**Identification of a crystal with a given density among crystals of three elements**

Among 14 crystals of three elements, one with a density of 3.87 g/cm³, within 0.10 g/cm³, was sought. The density was calculated for one candidate at a time with CP2K at the PBE+D3(BJ) level. The mean atomic mass, already known for each candidate, is listed in the following table.

```
candidate  structure  mean atomic mass (u)
GeSn2Se6        C2/m                    87
MgZn5O6         P3m1                    37
LaCuO2          R-3m                    59
BaMg2Sb2       P-3m1                    86
NaLi7O4        P-43m                    11
BiSbS3          C2/m                    85
MgAl2As2        R-3m                    46
GaIn3As4         R3m                    89
Al5SbAs4       I-4m2                    56
Si2SnC        Pmn2_1                    47
CdSnO2        P2_1/m                    66
AuBiCl4         Cmmm                    91
NaAlSi        P4/nmm                    26
Rb2GeF6        Fm-3m                    40
```

Since, for crystals of three elements, a higher mean atomic mass has mostly been accompanied by a higher density in earlier results, candidates are chosen with this in view. The first candidate was Rb2GeF6, for which a density of 3.66 g/cm³ was obtained. A result below the target was obtained, so MgAl2As2 was selected, having a higher mean atomic mass of 46 u. The calculation gave 3.56 g/cm³. For MgAl2As2, the deviation from the target increased, in contradiction to the rule of thumb. Factors other than the mean atomic mass must contribute, and further candidates were considered. A result below the target was obtained, so Al5SbAs4 was selected, having a higher mean atomic mass of 56 u. The calculation gave 3.85 g/cm³. The target of 3.87 g/cm³ is thus met within the tolerance, and the search is concluded after three runs.